Calculations with PBE, run in VASP, are used to find the biaxial strain in the (001) plane that gives GaAlSb2 (C2/m) an in-plane stress of 1.034 GPa within 0.200 GPa. Only the settings -2, -1, +1 and +2 % are available for runs.

A first run is made at -2 %. It gives -2.194 GPa. It is known that more stretching needs more tensile stress. With the current value too low, this points to +1 % as the next setting, which gives 1.124 GPa.

Since this is within the tolerance, the search is closed, having taken two runs in total. By interpolation between the runs, the exact value of 1.034 GPa corresponds to about +0.92 %.